Goal: find, among 13 point defects in crystals that contain tantalum, a crystal whose defect formation energy is 2.052 eV give or take 0.500 eV. Method: SevenNet-l3i5+D3(BJ), code: SevenNet, one crystal per run. Before starting, it helps to have the maximum shift of a host atom of each candidate at hand. These values come from earlier calculations:

```
candidate        crystal structure                                                                defect  max. shift of a host atom (Å)
Li3TaO4                     Pmn2_1                                          Ta vacancy, cell of 31 atoms                          1.631
LaTaO4                      P2_1/c                                          Ta vacancy, cell of 23 atoms                          1.367
LuYTa2O8                        P2                                     Lu interstitial, cell of 25 atoms                          0.412
Ba3Sr2Ta2Nb2O15               P3m1                                     Nb interstitial, cell of 25 atoms                          0.362
TaNb2N3                        R32  Nb vacancy, −1% biaxial strain in the (0001) plane, cell of 23 atoms                          0.088
Ta3NbN4                       Cmm2                            Ta vacancy (site 1 of 2), cell of 31 atoms                          0.100
K2TaNbO6                    P4/mmm                                   Nb-on-Ta antisite, cell of 40 atoms                          0.011
LaTaSi2O8                    I-4m2                            Si vacancy (site 1 of 2), cell of 35 atoms                          0.539
Ta3NbO10                        P1                            Ta vacancy (site 1 of 3), cell of 27 atoms                          1.680
Ba2TaAlO6                   P4/mmm                                          Ta vacancy, cell of 39 atoms                          0.444
NaLiTaNbO6                      R3                                     Li interstitial, cell of 41 atoms                          0.437
Mg4Ta2Se9                    P-3c1                            Mg vacancy (site 1 of 2), cell of 29 atoms                          0.194
Ta2O5                         Pbam                                     Cu interstitial, cell of 29 atoms                          0.154
```

Among point defects in crystals that contain tantalum, a larger maximum shift of a host atom mostly goes with a higher defect formation energy, according to earlier results. This tells us where to look first.

For the Ta vacancy in Li3TaO4, the first candidate, the defect formation energy is 14.217 eV. Too high. The next candidate is the Lu interstitial in LuYTa2O8, with a smaller maximum shift of a host atom of 0.412 Å, and it gives 2.658 eV. A straight line through the last two results puts the target at a maximum shift of a host atom of about 0.348 Å. Of the candidates left, the Nb interstitial in Ba3Sr2Ta2Nb2O15 comes nearest (0.362 Å), and it gives 2.293 eV. This is within the tolerance, so the search ends with this crystal after three runs.